Calculations with WC in SIESTA are used to determine the biaxial strain in the (0001) plane at which the volume per atom of Zn3Hg3Te5Se (P3m1) comes to 30.193 Å³, within a tolerance of 0.040 Å³. For this question we are restricted to runs at 0, +0.5, +1 and +1.5 %.

At 0 %, the initial run gives a value of 29.946 Å³. The result up to this point is too low. It is known that stretching a crystal usually gives it more volume, so the setting has to be shifted accordingly, and with +1 % the calculation gives 30.302 Å³. From the last two points, a straight line hits the target at about +0.69 %. Running at +0.5 %, as close as the settings allow, yields 30.121 Å³. Between the neighbouring settings +0.5 % and +1 % the result passes the target of 30.193 Å³, but neither of them lands within the tolerance. The search therefore stops here, with +0.5 % as the closest setting at 30.121 Å³. Drawing a straight line between the two results, one would expect to hit the target at about +0.70 %.